# Search over biaxial strain in the (001) plane for a target volume per atom in ScInN2 (P-4m2)

Sought here is the biaxial strain in the (001) plane at which ScInN2 (P-4m2) attains a volume per atom of 14.960 Å³, within 0.008 Å³, as calculated with rSCAN in VASP. For this search, the permitted settings are -1, -0.5, 0, +0.5 and +1 % and no others.

The search begins at 0 %, which gives 15.005 Å³. It is known that stretching a crystal usually gives it more volume. As the current value is too high, the next setting is -0.5 %, and it gives 14.958 Å³. That is close enough to 14.960 Å³, so the search stops after two runs. About -0.479 % would give exactly 14.960 Å³, interpolating between the runs.